# Finding a crystal with a chosen shear modulus among crystals that contain bismuth

The goal is to find which of 9 crystals that contain bismuth has a shear modulus of 17.8 GPa, within 3.0 GPa. The shear modulus is calculated with SevenNet-0 in SevenNet, one candidate at a time. The table below lists the mean nearest-neighbour distance of each candidate. These values come from earlier calculations.

| candidate | mean nearest-neighbour distance (Å) |
|---|---|
| K2NbBiO6 (P4/mmm) | 2.213 |
| LaGa2BiO6 (P4/mmm) | 2.114 |
| InBi2 (P6/mmm) | 3.299 |
| GaBi3O6 (R3) | 2.137 |
| HfPtBi (I4mm) | 2.897 |
| GaBiO3 (R32) | 2.099 |
| LuPtBi (P4_2/mmc) | 2.913 |
| LuAl2BiO6 (P4/mmm) | 2.015 |
| Bi2SeO6 (Ccce) | 1.980 |

We use a trend to guide the search. For crystals that contain bismuth, earlier results link a larger mean nearest-neighbour distance to a lower shear modulus in most cases.

For the first run, I chose Bi2SeO6. Its calculated shear modulus is 29.0 GPa.

This result is too high. So the next candidate should have a larger mean nearest-neighbour distance. I chose GaBi3O6, with a mean nearest-neighbour distance of 2.137 Å. It gives 17.9 GPa.

The result lies within the tolerance. This crystal is the answer, found after two runs.